At which biaxial strain in the (001) plane does the density of PbZrO3 (Amm2) reach 7.766 g/cm³, within 0.010 g/cm³? r2SCAN calculations in VASP answer this. The available settings are -1.6, -0.8, 0, +0.8 and +1.6 %, and no others.

The first run, at 0 %, gives 7.832 g/cm³. So far the result is too high, and stretching a crystal usually lowers its density. The search therefore moves to +0.8 % and obtains 7.764 g/cm³. The result is close enough to 7.766 g/cm³, and the search ends here. Between the runs, interpolation gives about +0.776 % for a value of exactly 7.766 g/cm³.